The task is to pick from 9 sheets that contain tantalum the one whose ionisation energy is 6.1 eV, to within 0.1 eV. Each candidate in turn is calculated with PBE+D3(BJ), using GPAW.

Each candidate's band gap, taken from earlier calculations:

| candidate | form | band gap (eV) |
|---|---|---|
| Ta2Mo2O11 | 2 layers | 2.7 |
| Ta2Se5 | 2 layers | 0.6 |
| Ta2ZnS4 | single layer | 0.2 |
| TaIrS4 | single layer | 0.5 |
| Ta2GaBiSe8 | single layer | 0.4 |
| Ta2S5 | single layer | 0.3 |
| TaReS4 | single layer | 1.3 |
| TaVO5 | 2 layers | 1.8 |
| TaWS4 | single layer | 0.0 |

In sheets that contain tantalum, a larger band gap tends to come with a higher ionisation energy. Earlier results show this, and it steers the next pick.

1. The first calculation, for Ta2GaBiSe8, gives an ionisation energy of 5.6 eV.
2. Since the value is too low, the next candidate has a larger band gap. That is Ta2Se5, with 0.6 eV. Its result is 6.1 eV.

The target was 6.1 eV, and this crystal meets it. We stop after two runs.